We ask at which biaxial strain in the plane normal to [001] the volume per atom of Ge2Sb2Te5 (P-3m1) reaches 29.80 Å³ within 0.04 Å³, and answer this with r2SCAN+rVV10 calculations in the unnamed plane-wave code. We compute this quantity only at -1.66, -1.15, -0.76, 0 and +1.45 %.

We start at 0 % and obtain 30.22 Å³. The value so far is too high. Since stretching a crystal usually gives it more volume, the next run uses -1.15 %, which gives 29.92 Å³. A straight line through the last two runs reaches the target at about -1.61 %. The nearest available setting, -1.66 %, gives 29.79 Å³. With this value inside the tolerance around the target of 29.80 Å³, the search concludes.

The table below lists all runs described above in the order in which we performed them.

| strain (%) | volume per atom (Å³) |
|---|---|
| 0 | 30.22 |
| -1.15 | 29.92 |
| -1.66 | 29.79 |